Finding the pressure that gives Ga2SbN (P3m1) a chosen mean nearest-neighbour distance

The pressure is adjusted until the mean nearest-neighbour distance of Ga2SbN (P3m1) lies within 0.0040 Å of 2.1088 Å. Each run uses r2SCAN as implemented in VASP 6.6.1. Each calculation must use one of the settings 0, 5, 10 and 15 GPa. Settings outside this list are not available.

At 15 GPa, the result is 2.0808 Å. The value obtained so far was too low. It is known that pressure usually brings the atoms closer together. The next run therefore used 10 GPa, on the side this points to. It gave 2.1000 Å.

The last step went the right way but not far enough. The next run is at 0 GPa, further on. It gives 2.1534 Å. Since the results at 0 GPa and 10 GPa bracket the target, 5 GPa is chosen next. It yields 2.1214 Å. The target of 2.1088 Å lies between the results for 5 GPa and 10 GPa. These two settings are neighbours among those available. Neither result lies within the tolerance. The closer of the two is 10 GPa, with 2.1000 Å. A straight line between the two results reaches the target at about 7.9 GPa.